Finding the shear strain between [001] and [110] that gives ZnS (zinc blende) a chosen minimum direct gap

Below, the shear strain between [001] and [110] is varied for ZnS (zinc blende) until its minimum direct gap lies within 0.010 eV of 2.599 eV. The calculations were done in Quantum ESPRESSO 7.5 with r2SCAN. The crystal structures were relaxed beforehand with a different method, PBEsol. Keep in mind that runs exist for 0, +2.25, +4.5 and +6.75 % only.

Starting at +6.75 %, we obtain 2.493 eV. With the first run at the edge of the range and its value too low, there is just one direction left. We continue with +4.5 % and obtain 2.593 eV. This meets the target within the tolerance. In total the search took two runs.